Here we search for the strain along [100] under uniaxial stress that gives RuSn2 (I4/mcm) a density of 9.387 g/cm³, within 0.005 g/cm³. Each run is a calculation with PET-OMat-S in UPET. Only the settings -2.4, -1.6, -0.8 and 0 % can be used for the runs, so we have to pick from this list.

The first run, at 0 %, gives 9.327 g/cm³. Our result is too low, so we need to move the setting. We know that stretching a crystal usually lowers its density. That points us to −0.8 %, which gives 9.358 g/cm³. Following a straight line through the last two runs, the target should be at about −1.55 %. So we try −1.6 %, the nearest available setting, and get 9.389 g/cm³. That is close enough to the target of 9.387 g/cm³, so the search stops here after three runs.